Here the search runs over 11 point defects in crystals that contain chlorine. The aim is a substitution energy of 2.9 eV, within 0.1 eV, and each candidate is calculated separately with PBE+D3(BJ) in VASP.

The table below lists the distance to the site's neighbours of each candidate, as known from earlier calculations.

```
candidate       crystal structure                      defect  mean distance to neighbours (Å)
WMoP2Cl2                     P3m1   O-doped, cell of 24 atoms                           2.0441
Cu2BrCl                    P4_2cm  Ag-doped, cell of 32 atoms                           2.4766
TaAsCl                      P-6m2  Te-doped, cell of 24 atoms                           2.7733
MgCdCl4                      C2/m  Sb-doped, cell of 36 atoms                           2.8327
Al2Cu2Bi2S3Cl8             P6_3/m  Sb-doped, cell of 34 atoms                           2.6065
Ti2BrN2Cl                     R3m  Se-doped, cell of 24 atoms                           2.8133
BiSCl                        Pnma  Sb-doped, cell of 24 atoms                           2.9984
SiPCl                          Cc  Br-doped, cell of 30 atoms                           2.2415
ZrCl3                    P6_3/mcm  Sn-doped, cell of 24 atoms                           2.8620
ZrNCl                        R-3m  Se-doped, cell of 24 atoms                           2.9987
MgCl2                   CdI2 type  Ga-doped, cell of 27 atoms                           2.5922
```

In earlier results for point defects in crystals that contain chlorine, the crystals whose distance to the site's neighbours is larger mostly have a substitution energy that is higher. This trend guides the choice.

For Te-doped TaAsCl, the first candidate, the calculation gives a substitution energy of 0.8 eV. Since the value is too low, the next candidate is Se-doped ZrNCl, with a larger distance to the site's neighbours of 2.9987 Å. Its result is 2.9 eV. This crystal satisfies the search, which ends here after two runs.